The aim is to find the share of Ga replaced by Al at which the band gap of Sc3Ga2N5 (I4/mmm) reaches 0.800 eV, within 0.007 eV. Calculations with r2SCAN in VASP are used to answer this. Only the settings 0, 25, 50, 75 and 100 % were available for the runs.

We start at 75 %, where the calculation yields 0.728 eV. The first value lies below the target, but with only one point the direction is unclear. A second run at 50 % gives 0.765 eV. From the last two runs, a linear estimate puts the target at about 26 %. The closest setting available is 25 %, and there the result is 0.798 eV. The result lies within the tolerance, and the search is complete after three runs.